Sought is a crystal among 15 crystals of space group P4/mmm that contain sulfur whose elastic constant C44 lies within 1 GPa of 35 GPa. Calculations use PET-OMAD-S in UPET 0.3.1, one candidate after another. For each candidate, earlier calculations provide the mean nearest-neighbour distance:

| candidate | mean nearest-neighbour distance (Å) |
|---|---|
| KCu4S3 | 2.421 |
| HfSF2 | 2.145 |
| GeSnS2 | 2.775 |
| YPbPS | 2.869 |
| CaPbS2 | 2.894 |
| Pb4Te2SeS | 3.125 |
| Zn2SeS | 2.572 |
| SnSF2 | 2.167 |
| Na2Mg3P2S | 2.614 |
| TiSF2 | 2.033 |
| Ga2TeS | 2.751 |
| Ge2SeS | 2.727 |
| Cd3SnS4 | 2.690 |
| CaHf2W2S6 | 2.498 |
| ZrSF2 | 2.167 |

Since earlier results for crystals of space group P4/mmm that contain sulfur mostly pair a larger mean nearest-neighbour distance with a lower elastic constant C44, this trend directs the search.

Starting with Na2Mg3P2S, the result is 27 GPa.

The result lies below the target, so SnSF2, whose mean nearest-neighbour distance is smaller at 2.167 Å, is tried. It gives 22 GPa.

With SnSF2, the result moved away from the target, which the rule of thumb did not predict. Mean nearest-neighbour distance is not everything, and the search continues. Since the value is too low, the search moves to a smaller mean nearest-neighbour distance. The choice is TiSF2 (2.033 Å), which gives 34 GPa.

This is the crystal that was looked for, so the search ends here.